We calculate the minimum direct gap of 14 crystals of space group I-4 one after the other with PBE in GPAW, until a value lies within 0.100 eV of 2.328 eV.

Values of mean nearest-neighbour distance from earlier calculations are available for all candidates and are shown in the following table.

| candidate | mean nearest-neighbour distance (Å) |
|---|---|
| Hf5SiN8 | 1.9419 |
| SnO2 | 1.9596 |
| Ga2CdTe4 | 2.6980 |
| AlInCdTe4 | 2.7148 |
| SiO2 | 1.6347 |
| LaScTa2O8 | 1.9730 |
| In2HgSe4 | 2.6474 |
| AlTlCdTe4 | 2.7262 |
| Cu2HgSiS4 | 2.2695 |
| InCuGeS4 | 2.3074 |
| Ga2CdS4 | 2.3592 |
| VBi2AsO8 | 1.8567 |
| ZnGa2S4 | 2.3307 |
| AlGaCdTe4 | 2.6883 |

Among crystals of space group I-4, a larger mean nearest-neighbour distance has mostly gone with a smaller minimum direct gap in earlier results, and the search uses this as a guide. First, AlTlCdTe4 is calculated. Its minimum direct gap is 0.527 eV. Since the value is below the target, the next candidate has a smaller mean nearest-neighbour distance: Cu2HgSiS4 at 2.2695 Å, giving 0.631 eV. That is too low, so a crystal with a smaller mean nearest-neighbour distance comes next: VBi2AsO8, with a mean nearest-neighbour distance of 1.8567 Å. It gives 2.370 eV. This value matches the target of 2.328 eV within the tolerance, so the search ends with this crystal.